Selecting from crystals that contain caesium by band gap

Among 12 crystals that contain caesium, we look for one with a band gap of 4.08 eV within 0.20 eV. PBEsol calculations in VASP handle one candidate after the other. Each candidate already has a formation energy from earlier calculations. The table collects these values.

```
candidate	structure	formation energy (eV/atom)
CsCaF3	cubic perovskite	-3.4960
Cs4VGaAs4	I222	-0.4587
Cs3LiIBrCl2	P4/mmm	-1.6718
Cs2TeBr6	Fm-3m	-1.2577
CsYGa4H4	P2/m	-0.2619
Cs2SnI4Br2	Imm2	-1.2168
CsN2	I4/mmm	-0.2473
Cs2GaCuCl6	Fm-3m	-1.3782
CsLuTi2O6	Amm2	-2.9560
CsSr2AsI2	P-6m2	-1.4667
CsK3Br4	Pm-3m	-1.8347
Cs2ClF	P4/mbm	-2.2839
```

This trend holds for crystals that contain caesium in earlier results: as the formation energy gets higher, the band gap mostly gets smaller. It guides which candidate comes next.

1. We start with Cs4VGaAs4, whose band gap comes out as 0.00 eV.
2. Since the value is too low, we move to a lower formation energy and calculate Cs2ClF (-2.2839 eV/atom), which yields 4.77 eV.
3. A linear estimate through the last two results gives a formation energy of about -2.0199 eV/atom for the target. CsK3Br4, at -1.8347 eV/atom, comes closest among those left and yields 4.00 eV.

With this result inside the tolerance, the search is complete.